At which biaxial strain in the (001) plane the mean nearest-neighbour distance of Sr2MgCd3Bi2Sb2 (Cm) reaches 3.0055 Å, within 0.0010 Å, is determined below by a series of r2SCAN calculations in the unnamed code. The available runs are restricted to the settings -1.6, -0.8, 0, +0.8 and +1.6 %.

A first calculation at 0 % gives 3.0125 Å.

It is known that stretching a crystal usually moves its atoms apart. With the present value too high, the appropriate next setting is −1.6 %, and it gives 2.9982 Å.

Drawing a straight line through the two most recent results gives about −0.78 % for the target. The run at −0.8 %, the nearest available setting, gives 3.0053 Å.

With this result the target of 3.0055 Å is met within the tolerance, and the search ends.